The aim is to find the biaxial strain in the (001) plane that gives PtSnS4 (C2/m) a mean nearest-neighbour distance of 2.433 Å, to within 0.001 Å. Runs with PBE+D3(BJ) in GPAW 26.7.0 settle the question. Runs are available only at the following settings: -1.5, 0, +1.5 and +3 %.

The first run, at 0 %, gives 2.429 Å.

At this point the value is too low. We know that stretching a crystal usually moves its atoms apart. Following that, the next choice is +1.5 %, and the result is 2.433 Å.

This result is close enough to the target of 2.433 Å, and the search stops after two runs.